# Search for the biaxial strain in the (0001) plane that sets the density of Ta4WC5 (R-3m)

The aim is to find the biaxial strain in the (0001) plane at which Ta4WC5 (R-3m) has a density of 14.51 g/cm³, within 0.03 g/cm³. The density is calculated with r2SCAN in VASP 6.6.1. Calculations are available only at -1.5, -0.75, 0, +0.75 and +1.5 %.

A first calculation at 0 % gives 14.63 g/cm³. Given that stretching a crystal usually lowers its density and that the present value is too high, the next run uses +0.75 %. Its result is 14.50 g/cm³. At +0.75 %, with 14.50 g/cm³, the result lies within the tolerance, and the search ends after two runs.